**Target mean nearest-neighbour distance of Si3Ge (P-4m2) reached through the biaxial strain in the (001) plane**

The biaxial strain in the (001) plane at which the mean nearest-neighbour distance of Si3Ge (P-4m2) reaches 2.3471 Å, within 0.0010 Å, is sought by calculations with PBEsol in Quantum ESPRESSO. Calculations are available for -2.4, -1.6, -0.8 and 0 % only.

A first run at 0 % gives 2.3663 Å. It is known that stretching a crystal usually moves its atoms apart. As the current value is too high, -1.6 % is run next and gives 2.3510 Å. The last step went the right way but not far enough, so -2.4 %, further on, is tried next. It gives 2.3435 Å. Neither -2.4 % nor -1.6 %, adjacent among the available settings, gives a result within the tolerance, although the target of 2.3471 Å lies between them. The closest result, 2.3435 Å, is obtained for -2.4 %. The target would be reached at about -2.02 % on a linear estimate.

For reference, the runs are collected below in chronological order.

```
strain (%),mean nearest-neighbour distance (Å)
0,2.3663
-1.6,2.3510
-2.4,2.3435
```